# In3As2P (P3m1): transverse strain as controlled by strain along [0001] under uniaxial stress

The question addressed here is what strain along [0001] under uniaxial stress gives In3As2P (P3m1) a transverse strain of −0.37 %, to within 0.04 %. Each step is a calculation with PET-OMat-S, carried out in UPET. The available settings are limited to -2, -1, +1 and +2 %.

A first calculation at −1 % returns 0.23 %.

The current value is too high, and a crystal that is stretched in one direction usually shrinks across it. The search therefore continued with +2 %, which produced −0.39 %. As this is close enough to the target of −0.37 %, no further runs were needed.